The search covers 14 crystals that contain titanium and seeks a formation energy of -0.5725 eV/atom, within 0.1000 eV/atom. Each step is one PBEsol calculation in Quantum ESPRESSO. Earlier calculations give the mean nearest-neighbour distance of each candidate:

| candidate | structure | mean nearest-neighbour distance (Å) |
|---|---|---|
| ZrHfTiGeO8 | P2 | 1.9288 |
| BaCaTi2O6 | R3m | 2.0157 |
| HfTi7N4 | Imm2 | 2.0587 |
| Ti3TaSi2Ge2 | Pmmm | 2.5923 |
| TiIrO4 | Cmmm | 1.9690 |
| Zr2HfTiO8 | I-42m | 1.9772 |
| Ti2CO6 | C2 | 1.5636 |
| ZrTi2VSi2Ge2 | Pmm2 | 2.5606 |
| ZrHf2Ti5N4 | Amm2 | 2.1007 |
| HfTi2Pb3O9 | Cmmm | 2.0899 |
| TiAl2Cu | R3m | 2.6582 |
| ZrTiNbN3 | P3m1 | 2.1701 |
| TiCrC2 | R-3m | 2.0568 |
| Hf2TiNbSi4 | Pmmm | 2.6189 |

For crystals that contain titanium, a larger mean nearest-neighbour distance has mostly gone with a higher formation energy in earlier results, and the choice follows this. First candidate: ZrHf2Ti5N4, with -1.4303 eV/atom. Too low, so next a crystal with a larger mean nearest-neighbour distance: ZrTiNbN3, at 2.1701 Å. It gives -1.6944 eV/atom. Against the rule of thumb, the result for ZrTiNbN3 lies further from the target. Mean nearest-neighbour distance alone does not decide the outcome, and the search goes on. To raise the result, the next crystal has a larger mean nearest-neighbour distance: ZrTi2VSi2Ge2, 2.5606 Å, giving -0.4883 eV/atom. That is the crystal we were looking for, found after three runs.